# Selecting among crystals that contain phosphorus by density

Calculations with PBE in the unnamed code are used to search 9 crystals that contain phosphorus for one with a density of 3.79 g/cm³, within 0.10 g/cm³. Only one candidate is calculated at a time. The search is guided by the mean atomic mass, which is known for each candidate and given in the table below.

```
candidate,structure,mean atomic mass (u)
GaBiP4,F-43m,67.10
In5P3,Pm-3m,83.38
Ga2P,F-43m,56.81
BP,R-3m,20.89
RbP3,R-3m,44.60
Al2P3,P4/mmm,29.38
AlP3,R-3c,29.98
Sc3SbP2,P-3m1,53.10
GeB4P,F-43m,24.47
```

Among crystals that contain phosphorus, a higher mean atomic mass has mostly been found to go with a higher density. The choice of candidates is guided accordingly.

The search is begun with Ga2P, for which 4.58 g/cm³ is obtained.

Since the result exceeds the target, the next candidate should have a lower mean atomic mass. RbP3 is chosen (44.60 u), and 1.94 g/cm³ is obtained.

Drawing a straight line through the two most recent results places the target near a mean atomic mass of 53.16 u. The candidate closest to this is Sc3SbP2 (53.10 u), which yields 3.72 g/cm³.

The crystal sought has thus been found, after three runs.